Goal: find the share of W replaced by Au at which W (bcc) has a mean nearest-neighbour distance of 2.79 Å, give or take 0.01 Å. Method: PBEsol in ABINIT. The runs are limited to the following settings: 0, 25, 50, 75 and 100 %.

Starting at 100 % gives 2.81 Å. The value from the first run is too high, and that run used the end setting of the range. So the only settings worth trying are on the opposite side. With 75 % the result is 2.79 Å. Close enough to the target of 2.79 Å. Done after two runs.